We want the biaxial strain in the (001) plane at which the in-plane stress of Sr2LaNbO6 (Pmm2) comes to 2.53 GPa, give or take 0.30 GPa, and we are finding it with PBEsol in the unnamed code. Runs are only possible at -3, -1.5, +1.5 and +3 %.

Starting from -1.5 %, we get -1.73 GPa. Our current value is too low, and more stretching needs more tensile stress. That tells us which side to search, so the next setting was +3 %, giving 2.69 GPa. That result falls inside the tolerance, which completes the search. For exactly 2.53 GPa, interpolation between the runs gives a setting of about +2.84 %.